The question is which of 10 films with (010) faces reaches an electron affinity of 3.74 eV within 0.10 eV. Each candidate gets its own PBE calculation in CP2K 2026.2. Earlier calculations give the following band gap for the candidates:

```
candidate        crystal structure                    film  band gap (eV)
TiO2(010)                     Pnma                   5.6 Å            3.4
Ga2S3(010)                      Cc                   6.6 Å            1.9
TaAlO4(010)                   Pbcn                  17.1 Å            3.2
InSbTe3(010)                    Cc                   8.2 Å            0.9
Al2GaP3(010)                  Imm2                   5.8 Å            0.6
GeSnO4(010)                 P2_1/c                   9.4 Å            1.4
Al2GaSbAs2(010)                 Cm                   8.4 Å            1.0
Y2ScNbO7(010)                   Cm                   9.6 Å            3.7
Sr2ICl3(010)                     –  13 Å, I at the surface            3.7
SnSiO4(010)                   Cmmm                  13.0 Å            1.4
```

Earlier results for films with (010) faces show that those with a larger band gap mostly have a smaller electron affinity. I use this to guide the choice.

1. I start with Al2GaSbAs2(010), which gives 4.07 eV.
2. To bring the value down I go to a larger band gap: GeSnO4(010) at 1.4 eV gives 6.82 eV.
3. With GeSnO4(010) the value went the wrong way, contrary to the rule of thumb. The band gap alone does not decide it, and I go on. To bring the value down I go to a larger band gap: Y2ScNbO7(010) at 3.7 eV gives 1.85 eV.
4. To bring the value up I go to a smaller band gap: Ga2S3(010) at 1.9 eV gives 4.19 eV.
5. The result is too high. Next is TaAlO4(010), whose band gap is larger at 3.2 eV, and it gives 3.71 eV.

I stopped here, since this crystal fits the target of 3.74 eV.